Finding the share of Al replaced by Sn that gives AlCu (C2/m) a chosen lattice parameter c

We want to know at which share of Al replaced by Sn the lattice parameter c of AlCu (C2/m) comes to 6.911 Å, allowing a deviation of 0.005 Å. Calculations with SevenNet-0 in SevenNet give the answer. The runs can only be made at the following settings: 0, 6.67, 10 and 20 %.

A first calculation at 6.67 % yields 6.833 Å.

This is too low, and a single run does not show which way to go. So a second run is made at 0 %. It gives 6.811 Å.

This took us further from the target. A run on the other side, at 20 %, yields 6.910 Å.

That is close enough to 6.911 Å, and no further runs are needed.